Tuning the volume per atom of AlGaIn2O6 (R3) through the biaxial strain in the (0001) plane

We want to find the biaxial strain in the (0001) plane at which the volume per atom of AlGaIn2O6 (R3) reaches 11.098 Å³, within 0.020 Å³. To answer this, we run SevenNet-l3i5 calculations in SevenNet. Only the following settings can be computed: -1.2, 0, +1.2 and +2.4 %.

At +2.4 %, the first calculation yields 11.570 Å³. The result is too high. Physics helps with the next choice here: stretching a crystal usually gives it more volume. Following this, we move to 0 %, which gives 11.253 Å³.

A linear estimate from the last two runs points to about -1.2 %. The nearest setting we can use is -1.2 %, and it gives 11.100 Å³. The result is within the tolerance of the target value, so no further runs are needed. In total the search took three runs.